This search looks for the biaxial strain in the (0001) plane at which the volume per atom of Al2In (CdI2 type) equals 19.23 Å³, to within 0.03 Å³. All runs are done with r2SCAN in VASP. Only -3, -2, -1 and 0 % are possible as settings for the runs.

A first run at −2 % gives 19.05 Å³. So far the result is too low. It is known that stretching a crystal usually gives it more volume. This points to −1 % as the next setting, which gives 19.21 Å³. That meets the target within the tolerance, so the search finishes with two runs.